# Determination of the share of Pb replaced by Sn that yields a prescribed lattice parameter a in Pb3O4 (P4_2/mbc)

A sequence of runs with r2SCAN in the unnamed plane-wave code is carried out to identify the share of Pb replaced by Sn at which the lattice parameter a of Pb3O4 (P4_2/mbc) equals 8.85 Å within 0.01 Å. The settings considered here are restricted to 0, 16.7, 66.7, 75 and 100 %.

Starting at 100 %, the calculation gives 8.68 Å. The first calculation used the setting at one end of the range and gave a value below the target. The search was accordingly restricted to the remaining side, where 66.7 % yielded 8.81 Å.

Although the value moved toward the target, it did not reach it, and the search is continued at 0 %, which gives 8.90 Å. From a straight line through the two most recent results, the target is expected at about 37.1 %. The run is made at 16.7 %, the nearest available setting, and gives 8.85 Å. The target is thus reached within the tolerance, and the search was completed after four runs.

In the table below, the runs are reproduced in the order in which they were made.

```
share replaced (%)  a (Å)
100                  8.68
66.7                 8.81
0                    8.90
16.7                 8.85
```